The aim of this part of the work was to locate the strain along [1-100] under uniaxial stress for which the transverse strain of HfTaVS6 (P3m1) equals -0.209 % within a tolerance of 0.040 %. The calculations were carried out with PBE+D3(BJ) in GPAW 26.7.0. Since runs are possible only at -2, -1, +1 and +2 %, the answer is restricted to these values.

An initial calculation at -1 % yields 0.184 %.

It is known that a crystal that is stretched in one direction usually shrinks across it. As the current result was too high, this pointed to +1 % as the next setting, and the run there gave -0.183 %. The result is thus within the tolerance, and the search concluded after two runs in total.